**Which share of Ga replaced by In gives GaSb (zinc blende) the Young's modulus we want?**

I want the Young's modulus of GaSb (zinc blende) to come to 60.48 GPa, within 1.00 GPa, and I search for the share of Ga replaced by In that achieves this with PBEsol calculations in Quantum ESPRESSO. You can choose among 0, 25, 50, 75 and 100 %, since these are the settings at which runs can be done.

My first run, at 25 %, gives 66.00 GPa. The value is above the target. With a single run I cannot tell the direction, so I try 75 % next and get 55.37 GPa.

A straight line through the last two runs reaches the target at about 51 %. The nearest setting available is 50 %, and it gives 59.95 GPa. The result lies within the tolerance, so I am done after three runs.